**Finding the biaxial strain in the (100) plane at which Ca5Ga2As6 (Pbam) reaches a wanted mean nearest-neighbour distance**

We look for the biaxial strain in the (100) plane at which Ca5Ga2As6 (Pbam) has a mean nearest-neighbour distance of 2.6997 Å (to within 0.0030 Å), using PBEsol in GPAW 26.7.0. Runs can be performed at -2.4, -1.2, 0, +1.2 and +2.4 %, but not at any intermediate setting.

At +1.2 %, the first result is 2.6909 Å.
So far the value is too low. We know that stretching a crystal usually moves its atoms apart, so the search continues with +2.4 % and obtains 2.7015 Å.
That result meets the target of 2.6997 Å within the tolerance, and we stop after two runs.
By interpolation, the setting for exactly 2.6997 Å is close to +2.20 %.